Search for the thickness of a hydrogen-capped film with (10-10) faces that brings the band gap of SiC (wurtzite) to 2.754 eV, within 0.040 eV, using PBE calculations in VASP. Possible settings for the runs: 5.4, 8, 10.7 and 13.4 Å only.

At 13.4 Å the result is 2.627 eV. A value below the target at the end of the range leaves only one direction open. The run with 10.7 Å comes next and gives 2.759 eV. That meets the target of 2.754 eV within tolerance. No further runs needed.